This part records a search among 12 crystals that contain germanium for a volume per atom of 9.91 Å³, within 0.40 Å³. Each candidate was calculated on its own with SevenNet-l3i5 in SevenNet. I already had the mean atomic mass of each candidate. The list follows.

| candidate | structure | mean atomic mass (u) |
|---|---|---|
| SiGeO4 | F-43m | 27 |
| Si5Ge3Sn4 | Cm | 69 |
| SiGePb2O8 | Pmmm | 54 |
| HfVNi4Pd2Ge4 | I4mm | 81 |
| Ti2GeSnO6 | Fm-3m | 38 |
| Fe2SiGe3 | I4mm | 60 |
| MgGeN2 | R-3m | 31 |
| Si3GeO8 | Pmm2 | 24 |
| SiGe3O8 | Pmm2 | 31 |
| VCd2Ge | P4/mmm | 87 |
| SiGePbC | R3m | 80 |
| Ni2Ge3 | P-3m1 | 67 |

The choice of candidates follows earlier results for crystals that contain germanium: there, those whose mean atomic mass is higher mostly have a volume per atom that is larger as well.

I started with VCd2Ge, whose volume per atom came out as 18.47 Å³. Since the result was too high, the next candidate needed a lower mean atomic mass. I chose Fe2SiGe3, with 60 u, and got 14.00 Å³. From a linear estimate through the last two results, the target lies near a mean atomic mass of 35 u. The closest remaining candidate is Ti2GeSnO6, at 38 u. It gave 11.99 Å³. That is too high, so I moved to a crystal with a lower mean atomic mass: MgGeN2, at 31 u. It gave 9.79 Å³. That matches the target of 9.91 Å³ within the tolerance, which makes this crystal the one sought. The search took four runs.